Which of these 15 point defects in crystals that contain hafnium comes to a change in volume per atom of 0.826 % within 0.100 %? Candidates are taken one at a time, with r2SCAN+D3(BJ) calculations in VASP. From earlier work, the distance to the site's neighbours of each candidate is as follows.

```
candidate    crystal structure                      defect  mean distance to neighbours (Å)
Hf2TiS6                  P-3m1                    12.5% In                            2.591
HfSnSe4                  P-3m1  As-doped, cell of 24 atoms                            2.718
ZrHf4Se10                P-3m1                    3.33% Sb                            2.876
HfS2                 CdI2 type  Gd-doped, cell of 27 atoms                            2.698
HfSeS                   P2_1/m  Cl-doped, cell of 24 atoms                            2.680
HfTiSe2S2                 P3m1  Bi-doped, cell of 24 atoms                            3.077
ZrHf2Se2S4                C2/m                      25% As                            2.668
Hf3Te3Se2S                P3m1                    8.33% Cl                            2.643
Hf2TeSeS2                 P3m1                    12.5% Sc                            2.540
Hf2Se3S                   P3m1   V-doped, cell of 24 atoms                            2.517
ZrHfTeS3                  P3m1  Ta-doped, cell of 24 atoms                            2.503
Hf2Sn2Se5S3                 Pm  Cl-doped, cell of 24 atoms                            2.742
HfS3                    P2_1/m   I-doped, cell of 32 atoms                            2.880
ZrHf2Se4S2                  Cm   N-doped, cell of 27 atoms                            2.046
ZrHf2SeS5                 P3m1  Sb-doped, cell of 36 atoms                            2.932
```

The choice is steered by earlier results for point defects in crystals that contain hafnium, in which distance to the site's neighbours and change in volume per atom mostly rise together, a larger distance to the site's neighbours going with a larger change in volume per atom. Starting with Hf2TeSeS2 with 12.5% Sc: -0.021 %. The value falls short, so we pick Gd-doped HfS2, with a larger distance to the site's neighbours of 2.698 Å. Result: 0.886 %. This crystal meets the target of 0.826 %, so no further candidates need checking.